Among 9 crystals of space group P3m1 that contain sulfur, I searched for one with a formation energy of -0.4284 eV/atom, within 0.0200 eV/atom. The calculations used PBE+D3 in CP2K, one candidate per run. Each candidate's mean atomic mass is already available. I list them below.

| candidate | mean atomic mass (u) |
|---|---|
| Sn2TeSeS2 | 84.7 |
| GeSeS | 61.2 |
| Zn5PbS6 | 60.5 |
| Zn5SnS6 | 53.2 |
| Zn2Hg2SeS3 | 88.4 |
| Zn2SeS | 60.4 |
| Cd2SeS | 84.0 |
| Cd2Hg2TeS3 | 106.2 |
| Sn3TeSeS4 | 76.8 |

Among crystals of space group P3m1 that contain sulfur, a higher mean atomic mass mostly goes with a higher formation energy. That is what earlier results show. It guided my choice here.

Cd2SeS came first. Its formation energy is -0.6792 eV/atom. The value is too low. Next came Cd2Hg2TeS3, with a higher mean atomic mass of 106.2 u. That gives -0.3592 eV/atom. The value is too high. Next came Zn2Hg2SeS3, with a lower mean atomic mass of 88.4 u. That gives -0.4994 eV/atom. I stopped the search after three runs without a match. We were aiming for -0.4284 eV/atom. The results and the search rule put the wanted mean atomic mass between 88.4 u and 106.2 u. No candidate left untried has a mean atomic mass in that window. The closest was Cd2Hg2TeS3, with -0.3592 eV/atom.